Selecting a crystal by band gap from a set of crystals of space group C2

Using WC calculations in SIESTA 5.4.2, one crystal at a time, we look among 14 crystals of space group C2 for a band gap of 3.42 eV, within 0.20 eV. Before these calculations, the structures were relaxed with PBEsol, a different method. For each candidate we already know the mean atomic mass, as shown in the following table.

```
candidate       mean atomic mass (u)
AlInS2O                         44.4
Hf3GeO8                         61.3
Si3Ge3N8                        29.6
HfTiSi2Ge2                      71.3
Na4TiSnO6                       29.5
TiSiO4                          23.3
SiO2                            20.0
Ta3NbP4                         95.0
Ta3Si5Ge                        84.0
Si2Se3S                         54.2
Lu2NbVO8                        51.8
Cu3AgHg2Sn2Te8                 122.4
CuAg3Hg2Sn2Te8                 127.9
Cd2CuAg3Sn2Se8                  92.6
```

For crystals of space group C2, earlier results indicate that mean atomic mass and band gap mostly run against each other. A higher mean atomic mass tends to mean a smaller value of band gap, and we let this steer the search. The search opens with Lu2NbVO8, whose band gap is 2.62 eV. This is too low, so we turn to a crystal with a lower mean atomic mass: AlInS2O, whose mean atomic mass is 44.4 u. It gives 0.22 eV. The step to AlInS2O went against the rule of thumb and away from the target. The mean atomic mass alone does not settle the matter, so we go on. Since the result is too low, we choose TiSiO4, whose mean atomic mass of 23.3 u is lower. The calculation gives 3.48 eV. We have therefore found the crystal we were looking for, after three runs in total.